We have 10 crystals that contain aluminium and want one whose band gap is 0.510 eV, plus or minus 0.070 eV. One candidate at a time, we calculate it with PBE+D3(BJ) in Quantum ESPRESSO 7.5. The structures weren't relaxed again. They had been relaxed with PBE before.

The table gives the mean atomic mass for each candidate, which we have already.

| candidate | structure | mean atomic mass (u) |
|---|---|---|
| Al6Sb2AsP3 | C2 | 48 |
| AlGaInSb3 | Pmn2_1 | 96 |
| MgAl | R-3m | 26 |
| Al3InP4 | P-43m | 40 |
| AlGaIn2Se6 | Cm | 80 |
| Al3Ga2Sb2As3 | R3m | 69 |
| AlGaInSb3 | P-4m2 | 96 |
| AlN | P6_3/mmc | 20 |
| Al5P4N | Imm2 | 27 |
| AlIn2N3 | Cm | 50 |

Among crystals that contain aluminium, a higher mean atomic mass has mostly gone with a smaller band gap in earlier results, so we can use the mean atomic mass as a guide. First we calculate AlIn2N3. The result is 0.650 eV. Since that's too high, we look for a higher mean atomic mass. For AlGaIn2Se6 the mean atomic mass is 80 u, and the result is 0.491 eV. So this crystal is the match, and the search ends after two runs.